**The band gap across crystals that contain cobalt: looking for a given value**

The goal is to find which of 12 crystals that contain cobalt has a band gap of 3.858 eV, within 0.200 eV. The band gap is calculated with mBJ in VASP 6.6.1, one candidate at a time. A relaxation with r2SCAN was done first. The calculations here use the resulting structures.

The table below shows the known mean atomic mass of each candidate.

| candidate | structure | mean atomic mass (u) |
|---|---|---|
| Cr4CdCoO8 | F-43m | 36 |
| CoCO3 | R-3c | 24 |
| NaCoO2 | R-3m | 28 |
| HfCoBi | half-Heusler | 149 |
| CaCr4CoO8 | F-43m | 31 |
| Co2SiGe | P2_1 | 55 |
| TiCoBi | half-Heusler | 105 |
| Ti4Co3IrSb4 | P-43m | 87 |
| Co4Si3Ge | R3 | 49 |
| Sr4CoCuN4 | C2/m | 53 |
| CoRh2O4 | spinel | 47 |
| CdCoC2O6 | R-3 | 29 |

Among crystals that contain cobalt, a higher mean atomic mass mostly goes with a smaller band gap. This is known from earlier results. It helps us choose the next candidate.

For the first run, I chose Ti4Co3IrSb4. Its calculated band gap is 0.772 eV. The result falls short of the target. The next crystal needs a lower mean atomic mass. CoCO3 fits this with 24 u. Its result is 4.460 eV. The last two results define a straight line. On this line, the target lies at a mean atomic mass of about 34 u. The next candidate is Cr4CdCoO8, with 36 u. It gives 2.810 eV. From the last two results, a straight line points to a mean atomic mass near 28 u. Among those left, NaCoO2 has the closest value, 28 u. The calculation gives 3.993 eV. The target of 3.858 eV is met within the tolerance. The search over crystals took four runs.